This search concerned the biaxial strain in the (110) plane needed for Sr2ZrSnO6 (P4/m) to reach a strain normal to the plane of -0.47 %, within 0.05 %. The strain normal to the plane was calculated with rigid-ion Morse, using LAMMPS 22 Jul 2025. Runs could be performed only at -1, -0.5, +0.5 and +1 %.

The search began at +0.5 %, which gave -0.25 %. Because a crystal that is stretched in a plane usually gets thinner across it, and the value obtained so far was too high, the appropriate next setting was +1 %. It gave -0.48 %.

This met the target within the tolerance, which concluded the search. By interpolation between the runs, the value of exactly -0.47 % would have been obtained at about +0.978 %.